Finding one of the crystals of space group P3m1 with the wanted mean nearest-neighbour distance

We set out to find which of 13 crystals of space group P3m1 has a mean nearest-neighbour distance of 1.7591 Å, within 0.0300 Å, calculating the mean nearest-neighbour distance with r2SCAN in VASP 6.6.1 for one candidate at a time. The following table lists the candidates together with their mean atomic mass, known in advance.

```
candidate    mean atomic mass (u)
Al2InAsP2                    50.9
In3AsPN                      77.4
TiNbVN3                      39.0
Si7C9                        19.0
AlGaSbP                      62.4
GaBPN                        31.4
AlGaInP3                     50.7
Al3B3PN5                     17.9
Cu3Au3Sn5Bi                 132.0
Al2GaAsP2                    43.4
Al4Sb2AsP                    57.2
Zn5CdO6                      44.6
TaNbWC3                      82.3
```

Earlier results for crystals of space group P3m1 show that those with a higher mean atomic mass mostly also have a larger mean nearest-neighbour distance, and this was used to guide the choice of candidates. The first candidate was Zn5CdO6, whose mean nearest-neighbour distance came out as 1.9862 Å. The result was too high. We therefore chose a candidate with a lower mean atomic mass, Al3B3PN5 with 17.9 u, and obtained 1.7033 Å. From a linear estimate based on the last two results we expected the target near a mean atomic mass of 23.2 u, so we took Si7C9, the closest remaining candidate at 19.0 u, and obtained 1.7613 Å. The search therefore stopped with this crystal as the one being looked for.